**Locating a required effective electron mass among crystals of four elements**

Aim: to find which of 11 crystals of four elements has an effective electron mass of 0.24 mₑ, within 0.01 mₑ. The effective electron mass is calculated with LDA in SIESTA, one candidate at a time. Structural relaxation preceded these calculations and was done with PBE.

The candidates and their band gap, as obtained in earlier calculations, are set out below.

| candidate | structure | band gap (eV) |
|---|---|---|
| MgHf2ZnO6 | Pmc2_1 | 3.523 |
| MgZnGa4O8 | F-43m | 2.586 |
| MgZnSi2O6 | Pmc2_1 | 4.446 |
| Cs2Cd2Br3Cl3 | P-6m2 | 2.933 |
| KScSn2O6 | Amm2 | 0.578 |
| ScAlIn2N4 | Pm | 1.240 |
| Na2Li2B2O5 | P1 | 3.875 |
| Li2Zn2AsP | R3m | 0.869 |
| MgZnSi2O6 | R3 | 4.345 |
| YScAl4N6 | Cm | 1.240 |
| MgCd3HgTe5 | Imm2 | 0.422 |

Within crystals of four elements, the band gap and the effective electron mass have so far tended to rise together, those with a larger band gap mostly having a larger effective electron mass. This informs the selection.

First to be calculated is Li2Zn2AsP, with 0.07 mₑ.

Too low. Moving to a larger band gap, the search takes MgZnGa4O8, whose band gap is 2.586 eV, and obtains 0.24 mₑ.

This is the crystal that was sought, and the search ends.